## Reaching a target mean nearest-neighbour distance in Pb6Te2SeS3 (C2/m) by adjusting the strain along [100] under uniaxial stress

The question here is at which strain along [100] under uniaxial stress the mean nearest-neighbour distance of Pb6Te2SeS3 (C2/m) reaches 3.0568 Å, within 0.0008 Å. We answer it with PBE calculations in the unnamed code. The available settings are limited to -1.6, -0.8, 0, +0.8 and +1.6 %.

Starting at 0 %, the result is 3.0527 Å.

Our current value is too low, and stretching a crystal usually moves its atoms apart. The search therefore moves to +0.8 %, which gives 3.0566 Å.

This run hits the target. At +0.8 % the value is 3.0566 Å, and we needed two runs to get there.